### Screening crystals of space group I-42d that contain nitrogen for a target density

The question is which of 9 crystals of space group I-42d that contain nitrogen has a density of 3.79 g/cm³, within 0.20 g/cm³. The density is calculated with PET-OMAD-S in UPET 0.3.1, one candidate after the other. The mean atomic mass is already known for each candidate:

```
candidate  mean atomic mass (u)
MgGeN2                    31.24
InBN2                     38.41
AgPN2                     41.71
MgCN2                     16.08
ScInN2                    46.95
MgSiN2                    20.10
CuSbN2                    53.33
GaAlN2                    31.18
CaCN2                     20.03
```

The search relies on a rule for crystals of space group I-42d that contain nitrogen. From earlier results, those with a higher mean atomic mass mostly show a higher density.

We start with AgPN2. It gives 6.35 g/cm³.

Too high. We pick a candidate with a lower mean atomic mass, MgSiN2 (20.10 u). The result is 3.14 g/cm³.

Below the target, so we move to a higher mean atomic mass. GaAlN2 has 31.18 u and gives 4.74 g/cm³.

No crystal was found. The mean atomic mass of the wanted crystal is expected to lie between 20.10 u and 31.18 u, given the results and the rule that guided the search. None of the remaining candidates falls there. The nearest value came from MgSiN2: 3.14 g/cm³. The search used three runs in total.